Which of 16 crystals that contain tin has a maximum zone-centre phonon frequency without LO shift of 520.2 cm⁻¹, within 20.0 cm⁻¹? The maximum zone-centre phonon frequency without LO shift is calculated for one candidate at a time. The calculations use PBE+D3(BJ) in VASP 6.6.1.

For each candidate, the mean atomic mass is known in advance. It is shown below.

```
candidate,structure,mean atomic mass (u)
KInSn,half-Heusler,90.88
ZnSnO2,P4mm,54.02
ZnSn2O3,P2_1/m,58.47
SnSeS,P6_3mc,76.58
ZrSn4S10,P-3m1,59.11
SnCl4,P2/c,52.10
SnTeSe,P6_3mc,108.43
ZnSn2O3,P4/nmm,58.47
PtSn2S6,P-3m1,69.43
GeSn2Se6,P-31m,87.10
SnPbBiP,R3m,141.47
Sn2I3Br,P3m1,116.34
PtSnS4,P-3m1,73.67
GeSn3Se4S4,P3m1,72.74
HfSnSe2S2,Pm,86.54
MgSn3O4,Amm2,55.55
```

Among crystals that contain tin, a higher mean atomic mass mostly goes with a lower maximum zone-centre phonon frequency without LO shift. Earlier results show this. We use it to pick the next candidate.

First comes SnSeS. Its result is 316.3 cm⁻¹. The value is too low. The next crystal, ZnSnO2, has a lower mean atomic mass: 54.02 u. It gives 518.1 cm⁻¹. That is close enough to 520.2 cm⁻¹. So this crystal is the answer. It took two runs.